The question is at which strain along [1-100] under uniaxial stress the volume per atom of HgSe (P3_221) reaches 28.853 Å³, within 0.010 Å³. I answered it with SevenNet-l3i5 calculations in SevenNet. The only settings I can do runs at are -2.25, -1.5, -0.75 and 0 %.

My first run was at 0 %, which gives 29.033 Å³. The current value is too high. I went to -0.75 % because stretching a crystal usually gives it more volume, and that run returned 28.930 Å³.

Fitting a straight line to the last two points puts the target near -1.31 %, so I ran the closest available setting, -1.5 %, and got 28.851 Å³. That is within the tolerance, so I stopped there.